At what biaxial strain in the (001) plane does ScIn3N4 (Pm-3m) reach a volume per atom of 11.90 Å³, to within 0.03 Å³? Calculations with SCAN in VASP can settle this. Only the following settings are available for the runs: -4.5, -3, -1.5 and 0 %.

A first calculation at 0 % comes out at 12.32 Å³. The value so far is too high. Since stretching a crystal usually gives it more volume, the next setting to try is −1.5 %, and that gives 12.11 Å³. The linear estimate through the last two runs is about −3.0 %. Running the nearest setting, −3 %, gives 11.92 Å³. That meets the target within the tolerance, and the search ends here.